# Finding the biaxial strain in the (001) plane at which NbWSi4 (P2_1/m) reaches a target volume per atom

In this protocol the biaxial strain in the (001) plane is varied until the volume per atom of NbWSi4 (P2_1/m), calculated with PBEsol in VASP 6.6.1, matches 14.188 Å³ within 0.040 Å³. The setup permits computations at -1.2, 0, +1.2 and +2.4 %, and no further settings are included in the series.

The search opens with a run at 0 %, which gives 13.887 Å³. As the current result is too low and stretching a crystal usually gives it more volume, the search continues on the side this indicates, with +2.4 %. That run gives 14.469 Å³.

A linear estimate based on the two latest runs puts the target near +1.2 %. Running at +1.2 %, the nearest available setting, we obtain 14.174 Å³. That is close enough to the target, so the search stops at this point, having taken three runs.

The following table gives every run of the procedure in the sequence in which it was performed.

| strain (%) | volume per atom (Å³) |
|---|---|
| 0 | 13.887 |
| 2.4 | 14.469 |
| 1.2 | 14.174 |